Which of 13 crystals that contain arsenic has a bulk modulus of 74.58 GPa, within 3.00 GPa? We calculate the bulk modulus for one candidate at a time, with PET-OMAD-S in UPET.

For each candidate, the volume per atom comes from earlier calculations. They are listed here.

```
candidate     structure  volume per atom (Å³)
NbAs            WC type                 17.11
GaAs          NiAs type                 18.98
Al7GaAs6P2         Imm2                 22.23
Al2InAs2N         I-4m2                 19.11
Al2B2Sb3As          R3m                 21.91
GaIn3Sb3As         Pmm2                 31.43
Si2As2O          Cmc2_1                 19.63
Sn4AsP3           Pm-3m                 21.53
AlGa2InAs4        P-42m                 24.10
PdAsS             P2_13                 17.39
Al2SbAs           P-4m2                 25.90
Al3Ga2Sb3As2         Cm                 26.34
RbZn4As3         P4/mmm                 21.73
```

Earlier results for crystals that contain arsenic show a pattern. Those with a larger volume per atom mostly have a lower bulk modulus. This guides the choice of the next candidate.

We start with Al2SbAs. The result is 57.77 GPa. Too low. AlGa2InAs4 has a smaller volume per atom, namely 24.10 Å³, so it comes next. It gives 60.65 GPa. That falls short. Next is Al7GaAs6P2, whose volume per atom is smaller at 22.23 Å³. The calculation yields 70.19 GPa. A straight line through the last two results puts the target at a volume per atom of about 21.37 Å³. Of the crystals left, Sn4AsP3 comes closest, at 21.53 Å³. It gives 76.30 GPa. The result is within the tolerance of the target value. This crystal is the answer.